MACE-MPA-0 calculations in MACE, done one candidate at a time, are used to find which of 10 crystals that contain aluminium has an elastic constant C12 within 3.0 GPa of 164.6 GPa.

For each candidate, the volume per atom is available from earlier calculations:

```
candidate	structure	volume per atom (Å³)
Al3In2N5	R-3m	10.27
Sc3Al2N5	I4/mmm	10.49
AlNiCu2	R3m	12.32
LaSc2AlO6	R32	12.72
AlGaCO	P3m1	12.41
HfNbAl4C5	R3m	11.71
Zr2NbAl3N6	P3m1	10.27
Al9NiAgIr	P4mm	14.84
Al4NiCu2	R3m	14.16
AlGaO3	R3c	9.31
```

We can use a trend from earlier results for crystals that contain aluminium: those with a larger volume per atom mostly show a lower elastic constant C12.

We start with AlGaCO, which gives 104.0 GPa.

Since the result is below the target, the next candidate should have a smaller volume per atom. We choose Al3In2N5 (10.27 Å³), which gives 159.6 GPa.

The value is too low. AlGaO3, whose volume per atom is smaller at 9.31 Å³, comes next and gives 165.6 GPa.

This crystal therefore meets the target of 164.6 GPa, and the search is complete.